# Thickness of a film with (100) faces needed for a given ionisation energy in ZrO2 (P4_2/nmc)

We search for the thickness of a film with (100) faces that brings the ionisation energy of ZrO2 (P4_2/nmc) to 5.30 eV. The tolerance is 0.04 eV. All runs use LDA in VASP. All structures come from an earlier relaxation with PBE. We can run at 5.4, 9.1, 12.7 and 16.3 Å. No other settings are possible.

At 9.1 Å, the first run yields 5.44 eV.

The value is too high. With one point the direction is unclear. At 5.4 Å, the second run gives 5.32 eV. The result lies within the tolerance. No further runs are needed.